We seek the pressure at which MgH2O2 (P-3m1) has a bulk modulus of 90.57 GPa, to within 2.00 GPa, and determine it with PBE+D3(BJ) calculations in Quantum ESPRESSO. Only a discrete set of settings can be examined here, namely 0, 1.5, 3 and 6 GPa.

At 0 GPa, the starting point, the result is 56.34 GPa. Because the opening run used a setting at the end of the range and fell short, every remaining candidate lies on a single side of it. We take 3 GPa next and obtain 74.71 GPa. A straight line through the last two runs reaches the target at about 5.6 GPa. The nearest setting available is 6 GPa, which gives 90.57 GPa. That is within the tolerance, and the search stops here.